The question considered is which strain along [100] under uniaxial stress brings the volume per atom of Pt2SiGe (Pmc2_1) to 16.13 Å³, with a tolerance of 0.01 Å³. It is answered by PBE calculations in GPAW. Results exist for the settings -0.75, 0, +0.75 and +1.5 % only. Intermediate settings were not computed.

The run at +0.75 %, the first of the series, gives 16.19 Å³. As stretching a crystal usually gives it more volume, and the value obtained so far was too high, the search continued with -0.75 %. The result was 16.13 Å³. With this result the target of 16.13 Å³ is met within the tolerance, and the search ends.